Which of 11 crystals that contain zirconium has a formation energy of -0.51 eV/atom, within 0.10 eV/atom? Candidates are calculated one at a time with PBEsol in VASP. The mean atomic mass is available for all candidates beforehand:

```
candidate    structure  mean atomic mass (u)
ZrTi2SnO8        P-4m2                 36.14
Zr2HfGeO8        I-42m                 46.80
Zr2HfTiS2O6         C2                 47.41
MgZr2ZnO6           R3                 36.81
ZrHfTi2O8        I-4m2                 41.12
Zr3Ta3C4          P3m1                 86.46
ZrTa3C4           Pmmm                 85.26
ZrHf2GeO8         C222                 54.07
Zr3W3Sb2           R32                133.59
LiScZr2O6        I-42m                 33.03
ZrHfTiN3          P2/m                 59.93
```

For crystals that contain zirconium, the formation energy is mostly higher where the mean atomic mass is higher, according to earlier results. The next candidate is chosen on this basis.

Zr2HfTiS2O6 comes first and gives -2.71 eV/atom. Next, with a higher mean atomic mass: ZrTa3C4 (85.26 u), giving -0.75 eV/atom. A straight line through the last two results puts the target at a mean atomic mass of about 89.89 u. Of the remaining candidates, Zr3Ta3C4 comes nearest (86.46 u) and gives -0.55 eV/atom. The crystal therefore meets the target -0.51 eV/atom, which completes the search.